For SnC (P6_3mc), the pressure is sought at which its density comes to 6.93 g/cm³, within 0.04 g/cm³, by means of PBEsol calculations performed with the unnamed code. Calculations are available only at 0, 4, 8, 12 and 16 GPa, so the answer can be given only in terms of these settings.

A first calculation at 8 GPa gives a value of 7.18 g/cm³. The present value is too high. Given that pressure raises the density, the appropriate step is towards 0 GPa, and the run at that setting returned 6.82 g/cm³.

From a straight line through the last two results, the target should be reached at about 2.4 GPa, and the run at the nearest available setting, 4 GPa, yields 7.01 g/cm³. Since the target of 6.93 g/cm³ falls between the results at 0 GPa and 4 GPa, two adjacent settings, and neither is within the tolerance, the search concludes without a match. The nearer of the two is 4 GPa, which gave 7.01 g/cm³, and a linear interpolation suggests that the target would be reached near 2.3 GPa.